Which of the crystals that contain tin has the wanted volume per atom

We're looking among 11 crystals that contain tin for one with a volume per atom of 25.4 Å³, give or take 0.7 Å³. Each candidate is calculated with PET-OMAD-S in UPET 0.3.1, one after the other. For each candidate the mean atomic mass is already available, as listed below.

<table>
<tr><th>candidate</th><th>structure</th><th>mean atomic mass (u)</th></tr>
<tr><td>Ca3Ga3Ge2SnH3</td><td>R3</td><td>49.70</td></tr>
<tr><td>Cs4GeSnCl12</td><td>R-3m</td><td>63.80</td></tr>
<tr><td>HfSnSe</td><td>P4/nmm</td><td>125.39</td></tr>
<tr><td>GeSnN2</td><td>Ima2</td><td>54.84</td></tr>
<tr><td>GeSnTe2</td><td>Imma</td><td>111.63</td></tr>
<tr><td>SnBiSbS4</td><td>I-4m2</td><td>82.53</td></tr>
<tr><td>GeSn2Pb4C</td><td>P-4m2</td><td>143.86</td></tr>
<tr><td>CsKSn2P2</td><td>P3m1</td><td>78.56</td></tr>
<tr><td>Mg4HfSi2SnN8</td><td>P1</td><td>35.17</td></tr>
<tr><td>Si8Sn3C</td><td>Cm</td><td>49.40</td></tr>
<tr><td>HfSnSe4</td><td>Cmmm</td><td>102.18</td></tr>
</table>

Earlier results for crystals that contain tin show that those with a higher mean atomic mass mostly have a larger volume per atom. That gives us a way to choose the next candidate. The first candidate is Ca3Ga3Ge2SnH3, which gives 17.8 Å³. We're under the target, so the next candidate should have a higher mean atomic mass. SnBiSbS4 has 82.53 u, and it comes out at 24.5 Å³. Since that's too low, we look for a higher mean atomic mass. For HfSnSe4 the mean atomic mass is 102.18 u, and the result is 26.2 Å³. We've now done three runs, and it's worth stepping back. The pattern in the results, together with the search rule, points to a mean atomic mass between 82.53 u and 102.18 u. When we check the candidates we haven't run yet, none of them has a value there. So we stop here without a match, and the closest result remains 26.2 Å³ for HfSnSe4.